Goal: find among 12 crystals of space group P1 that contain lead a crystal whose Young's modulus is 78.4 GPa, within 3.0 GPa. Each candidate was calculated separately with PET-OMat-S in UPET 0.3.1.

The mean nearest-neighbour distance of each candidate was already known from earlier calculations and is listed below.

```
candidate      mean nearest-neighbour distance (Å)
Ba4SnPb3S8                                    2.84
SiGe10Pb                                      2.53
Si6PbC                                        2.18
PtPb3P2                                       2.55
Si3Ge2SnPb2C4                                 2.08
SiGe2Pb                                       2.51
Si3Ge5SnPb                                    2.49
Ba4Sn3PbS8                                    2.78
La12Mg2InPb                                   3.41
Si4Ge6SnPb                                    2.46
SiSn6Pb5                                      2.84
SiPb11                                        3.27
```

Earlier results for crystals of space group P1 that contain lead showed that those with a larger mean nearest-neighbour distance mostly have a lower Young's modulus. This guided the choice of candidates.

1. The first candidate was PtPb3P2, and its Young's modulus came out as 42.6 GPa.
2. This was too low, so a crystal with a smaller mean nearest-neighbour distance came next: Si3Ge2SnPb2C4, whose mean nearest-neighbour distance is 2.08 Å. It gave 91.7 GPa.
3. The last two results, on a straight line, pointed to a mean nearest-neighbour distance of about 2.21 Å. Among those left, Si6PbC (2.18 Å) was nearest. Its result was 118.3 GPa.
4. The result for Si6PbC moved away from the target, against the rule of thumb, so the mean nearest-neighbour distance was not all that counted. The search went on. Since the result was too high, we chose SiGe10Pb, with a larger mean nearest-neighbour distance (2.53 Å). Its result was 77.5 GPa.

The result was within the tolerance, and the search ended with this crystal.